# Pressure needed for a chosen lattice parameter c in Hf3C2 (P6_3/mmc)

Target: a lattice parameter c of 16.1180 Å for Hf3C2 (P6_3/mmc), within 0.0100 Å. Setting: pressure. Method: PBEsol in GPAW. The available settings are limited to 0, 1.5, 3 and 6 GPa.

First up is 6 GPa, giving 16.0050 Å.
So far the result is too low, and pressure usually shortens the lattice parameters. That points to 1.5 GPa, and the run there gives 16.1769 Å.
A straight line through the last two runs reaches the target at about 3.0 GPa. The nearest available setting is 3 GPa, which gives 16.1150 Å.
This is close enough to 16.1180 Å, and the search ends.